## Screening crystals that contain aluminium by minimum direct gap

Using HSE06@PBE in GPAW, we calculate the minimum direct gap of 15 crystals that contain aluminium one at a time until one reaches 4.054 eV, within 0.200 eV. All structures here are relaxed beforehand with PBE.

We already know the mean atomic mass of every candidate, as the table shows.

```
candidate                 mean atomic mass (u)
AlGaIn2O6 (P-6m2)                         42.2
LiAlO2 (R3m)                              16.5
Al2WSnO8 (Cm)                             40.4
YAl3N4 (C2/m)                             28.2
Ca3Al2N4 (C2/c)                           25.6
TaAlO4 (Cmmm)                             45.3
NaAlO2 (R-3m)                             20.5
GaAl3N4 (P-43m)                           25.8
Al2Ga3AsP4 (Imm2)                         46.2
YAlO3 (cubic perovskite)                  32.8
LaAl3O6 (R3)                              31.6
AlGaIn2P4 (Pm)                            56.3
AlTlSiO4 (P6_3)                           46.2
Al2SnPbO6 (Imm2)                          47.6
Al6Ga2P7N (Cm)                            33.3
```

The choice follows a trend seen in earlier results for crystals that contain aluminium. Those with a higher mean atomic mass mostly have a smaller minimum direct gap.

1. For AlGaIn2O6, our first candidate, the minimum direct gap is 3.500 eV.
2. The result falls short, so we pick Al2WSnO8, whose mean atomic mass is lower at 40.4 u. We obtain 3.948 eV.

This crystal meets the requirement, and we end the search.